The elastic constant C44 is to be 116.92 GPa, within 5.00 GPa, for one of 12 crystals of two elements. Candidates are calculated singly with PET-MAD-S 1.6, using UPET. The candidates and their mean nearest-neighbour distances, as found in earlier calculations, are given in the table.

```
candidate	mean nearest-neighbour distance (Å)
CsI (CsCl type)	3.9838
CaTe (rock salt)	3.1930
HfO2 (rutile)	2.0829
WSi2 (I4/mmm)	2.5952
SnC (zinc blende)	2.1867
TiN (rock salt)	2.1207
NbMo3 (P4/mmm)	2.7618
BAs (zinc blende)	2.0718
Mg3Sn (Cu3Au type)	3.1500
Al3Rh (Cu3Au type)	2.7062
YPb2 (P6/mmm)	3.2289
Cd2C (antifluorite)	2.5242
```

Earlier results suggest that, for crystals of two elements, a larger mean nearest-neighbour distance usually comes with a lower elastic constant C44, so we choose accordingly.

1. Candidate 1 is CsI, with an elastic constant C44 of 7.01 GPa.
2. Below target, so the next candidate has a smaller mean nearest-neighbour distance. This is Al3Rh, at 2.7062 Å, giving 74.41 GPa.
3. Too low. We therefore take SnC, whose mean nearest-neighbour distance is smaller (2.1867 Å), and obtain 118.79 GPa.

This crystal therefore meets the requirement, which ends the search.